The density of NbAlCuRu (Pmmm) depends on the biaxial strain in the (001) plane, and the task is to find the setting at which it equals 8.165 g/cm³ within 0.010 g/cm³. All calculations use PBEsol in CP2K. Only the settings 0, +0.8, +1.6 and +2.4 % are available for the runs.

The search begins at +0.8 %, where the result is 8.080 g/cm³.

Stretching a crystal usually lowers its density, as is known from physics. With the current value too low, this fixes the side on which the next setting lies, and 0 % was therefore run. Its result was 8.164 g/cm³. This result lies close enough to the target, so no further runs are needed.